## Search for a target formation energy among crystals that contain niobium

The formation energy of 15 crystals that contain niobium is calculated one candidate after another with PBE+D3(BJ) in VASP 6.6.1, until one is within 0.03 eV/atom of -0.77 eV/atom.

The mean atomic mass of each candidate is already known and is listed below.

\begin{tabular}{lr}
\hline
candidate & mean atomic mass (u) \\
\hline
NbGaTe4 (P2/m) & 112.2 \\
TaNbW2Se7S (Pm) & 102.2 \\
Nb3Se5S (Cm) & 78.4 \\
Nb2W2TeSe7 (P3m1) & 102.8 \\
Nb3TeSe5 (Cm) & 89.0 \\
Nb2TeSe3 (P3m1) & 91.7 \\
TaNb3Te8 (P3m1) & 123.4 \\
Nb4SeS7 (Cm) & 56.3 \\
NbPtSe2S2 (P3m1) & 85.0 \\
NbSn3Se6S2 (P3m1) & 82.2 \\
NbTe2 (CdI2 type) & 116.0 \\
NbVMo2S8 (P-6m2) & 49.4 \\
LaNbBr2N2 (Pmm2) & 69.9 \\
NbPCl (R3m) & 53.1 \\
NbMo3Se8 (Pmm2) & 84.4 \\
\hline
\end{tabular}

Among crystals that contain niobium, a higher mean atomic mass has mostly gone together with a higher formation energy in earlier results, and the choice was made accordingly.

The first candidate is NbTe2, with a formation energy of -0.42 eV/atom. Because the result is too high, Nb3TeSe5 is calculated next, as its mean atomic mass of 89.0 u is lower. It gives -0.79 eV/atom. This crystal is therefore the one that was looked for.